Search over strain along the line at right angles to a shortest lattice vector under uniaxial stress for W2TeSe3 (single layer). Goal: minimum direct gap 1.37 eV ± 0.01 eV. Each run uses WC in FLEUR MaX-R8.1. Before these calculations, all structures had been relaxed with PBE. The available settings are limited to 0, +0.75, +1.5 and +2.25 %.

The search begins at 0 %, with a result of 1.40 eV. Run one sat at the edge of the available settings and came out too high. With one side left to search, +0.75 % is next. Result: 1.37 eV. This meets the target of 1.37 eV within tolerance, so no further runs are needed.